### Screening crystals of four elements for a target elastic constant C44

Among 12 crystals of four elements, we look for one with an elastic constant C44 within 1.00 GPa of 17.86 GPa. Calculations with PET-OMAD-S in UPET are run for one candidate at a time.

For each candidate the volume per atom is already known from earlier calculations:

```
candidate           volume per atom (Å³)
Cd2Hg3Se2S3 (R3m)                   26.4
Li4Au2SnPb (R3m)                    17.3
Rb2NaRhF6 (Fm-3m)                   15.3
Mg3ZnHg2Se6 (P3m1)                  26.4
Ti8V2C3N3 (P3m1)                    11.2
Cd2HgTe2Se (P3m1)                   32.3
In2BSb2P (I-4m2)                    25.4
GaBPN (P3m1)                        11.7
Al2GaIn2As5 (R3m)                   25.0
Ga3In2AuAs6 (P3m1)                  24.7
MgZn3HgS5 (R3m)                     21.0
Cd6Te3Se2S (P3m1)                   30.5
```

In crystals of four elements, as earlier results show, the elastic constant C44 is mostly lower where the volume per atom is larger. This points to which candidate to take. The first candidate is Ti8V2C3N3, with an elastic constant C44 of 39.03 GPa. Since the value is too high, we choose Li4Au2SnPb, whose volume per atom is larger, at 17.3 Å³. Its result is 17.23 GPa. Its value matches the target of 17.86 GPa within the tolerance, and the search stops after two runs.